Search over strain along [100] under uniaxial stress for a chosen volume per atom of Al3SbPN (Cm)

The volume per atom of Al3SbPN (Cm) depends on the strain along [100] under uniaxial stress, and PBEsol runs in VASP are used to find where it reaches 18.423 Å³, within 0.004 Å³. Only the settings 0, +0.5, +1 and +1.5 % are supported for runs.

Starting at +1.5 %, the run returns 18.450 Å³. It is known that stretching a crystal usually gives it more volume. As the value so far is too high, +0.5 % is the appropriate next setting. It yields 18.394 Å³. The last two runs define a straight line that meets the target at about +1.02 %. The nearest possible setting, +1 %, yields 18.423 Å³. The result matches the target 18.423 Å³ within the tolerance, so no further runs are needed.

All runs from the steps above are collected in the following table in chronological order.

| strain (%) | volume per atom (Å³) |
|---|---|
| 1.5 | 18.450 |
| 0.5 | 18.394 |
| 1 | 18.423 |